### A search over share of Ba replaced by Sr for a chosen mean nearest-neighbour distance of BaO2 (I4/mmm)

This search concerned the share of Ba replaced by Sr needed for BaO2 (I4/mmm) to reach a mean nearest-neighbour distance of 1.8614 Å, within 0.0010 Å. The mean nearest-neighbour distance was calculated with HSE06, using the unnamed code. Only the settings 0, 25, 50, 75 and 100 % were available for the runs.

The first value obtained, at 100 %, was 1.8464 Å. At the outermost setting the value was too low. This left the settings on one side only, and of these 75 % was taken next. It gave 1.8484 Å. Continuing in the same direction as the last step, a run at 25 % gave 1.8641 Å. With the target between the results at 25 % and 75 %, the next run was placed at 50 % and gave 1.8611 Å. This was within the tolerance, and the search ended there. Interpolation between the runs put the setting for exactly 1.8614 Å at about 47.5 %.